You vary the strain along [100] under uniaxial stress for Sc2Ti2O7 (C2/m) until its minimum direct gap comes to 3.81 eV within 0.01 eV. The calculations run in Quantum ESPRESSO 7.5 with AM05. Before these calculations, another method, PBEsol, relaxed the structures. For this task, you pick your runs from -0.75, 0, +0.75 and +1.5 % and from nothing else.

The search begins at 0 %, which gives 3.86 eV. That is too high, and one run does not show which way to go, so the second run uses +0.75 %. It gives 3.90 eV. A linear estimate from the last two runs points to about −0.94 %. You take the closest setting, −0.75 %, and get 3.81 eV. That meets the target within the tolerance. The search ends here, after three runs.

The following table gathers the runs described above, in the order in which they ran.

| strain (%) | minimum direct gap (eV) |
|---|---|
| 0 | 3.86 |
| 0.75 | 3.90 |
| −0.75 | 3.81 |